This report follows a search among 12 single layers. The target is an effective hole mass of 1.638 mₑ within 0.060 mₑ, and we calculate each candidate with PBE in Quantum ESPRESSO 7.5. For each candidate, the minimum direct gap is already known from earlier calculations:

```
candidate  minimum direct gap (eV)
Ga2NCl                        2.17
Bi2TeSeS                      1.22
Sc2TeSeS                      1.34
Al2NCl                        2.63
MgCl2                         5.98
BaGeO2                        2.21
HgCl2                         2.45
HfSe2                         1.52
SrGeO2                        2.51
HfTiS4                        0.49
In2NCl                        0.93
GaN                           2.47
```

For single layers, earlier results show that the effective hole mass mostly rises with the minimum direct gap, with a larger minimum direct gap giving a larger effective hole mass. This steers the search. First we calculate Bi2TeSeS and obtain 0.617 mₑ. The last value lies below the target, so the next candidate needs a larger minimum direct gap. We choose SrGeO2 (2.51 eV), which gives 1.656 mₑ. The result identifies this crystal as the one sought, which completes the search.